At which biaxial strain in the (001) plane does the in-plane stress of Cu3AsS4 (Pmn2_1) come to -0.835 GPa, within 0.200 GPa? Calculations with PET-OMat-S in UPET answer this. The set of permitted settings is -1, -0.5, +0.5 and +1 %. Runs outside this set are not possible.

The search starts at -1 %, which gives -1.469 GPa. Value so far: too low. Known behaviour: more stretching needs more tensile stress. Next setting: -0.5 %, result -0.752 GPa.

The result meets the target of -0.835 GPa within tolerance. The search ends after two runs. For reference, interpolating between runs gives about -0.558 % for exactly -0.835 GPa.